To find the biaxial strain in the (0001) plane that brings the in-plane stress of GaAuTe2 (P3m1) to −1.7 GPa (tolerance 0.2 GPa), we ran a series of LDA calculations in VASP. Within this study, runs can be made at -2, -1, +1 and +2 % and at no other setting.

At −1 %, the initial calculation yields −0.9 GPa. At this stage the result was too high. It is known that more stretching needs more tensile stress, so −2 % was chosen next, giving −1.6 GPa. This lies within the tolerance, and the search for −1.7 GPa ended after two runs.